Out of 11 films with (110) faces, we want the one with an electron affinity of 2.7 eV within 0.1 eV. The electron affinity comes from r2SCAN calculations in VASP, done candidate by candidate. Keep in mind that the geometries were taken from a PBE relaxation done beforehand.

Before starting, it helps to have the band gap of each candidate at hand. These values come from earlier calculations:

| candidate | crystal structure | film | band gap (eV) |
|---|---|---|---|
| AlAs(110) | – | 12 Å, As at the surface | 1.36 |
| NaAgO(110) | half-Heusler | 4.0 Å | 1.04 |
| Mg3Zn2O5(110) | I4/mmm | 6.4 Å | 2.62 |
| Si(110) | diamond | 9.7 Å, H-capped | 1.30 |
| Ba2YTaO6(110) | Fm-3m | 12.0 Å | 2.88 |
| InSb(110) | zinc blende | 4.7 Å | 1.27 |
| HfVO4(110) | I4_1md | 4.7 Å | 0.30 |
| Sc3In2N5(110) | I4/mmm | 9.2 Å | 1.00 |
| NaLiSe(110) | – | 10 Å, Li at the surface | 2.77 |
| GaP(110) | zinc blende | 5.8 Å | 0.73 |
| AgInTe2(110) | I-42d | 9.3 Å | 1.28 |

A useful guide for films with (110) faces: in earlier results, a larger band gap mostly came with a smaller electron affinity. We choose candidates with this in mind. Our first calculation is for GaP(110): 4.9 eV. The result is above the target. We move to a larger band gap and pick Ba2YTaO6(110) (2.88 eV), which gives 2.5 eV. The linear estimate says a band gap of about 2.70 eV. We pick NaLiSe(110), whose band gap of 2.77 eV is the closest available, and obtain 2.7 eV. That is close enough to 2.7 eV, and this crystal is the one we were after.